The mean nearest-neighbour distance of NaCrO2 (C2/m) as a function of shear strain between [010] and [001]

We want to find the shear strain between [010] and [001] at which NaCrO2 (C2/m) has a mean nearest-neighbour distance of 2.0933 Å, to within 0.0005 Å. The calculations use r2SCAN in VASP. Calculations can be done at 0, +1.12, +2.25 and +3.38 % and at no other settings.

A first run at 0 % comes out at 2.0951 Å. We started at the edge of the range and landed too high. From here the search can only go one way, so we try +2.25 %. This gives 2.0888 Å.

A linear estimate from the last two points puts the target near +0.6 %, so we run at +1.12 %, the closest setting, and get 2.0930 Å. That meets the target, so we stop after three runs.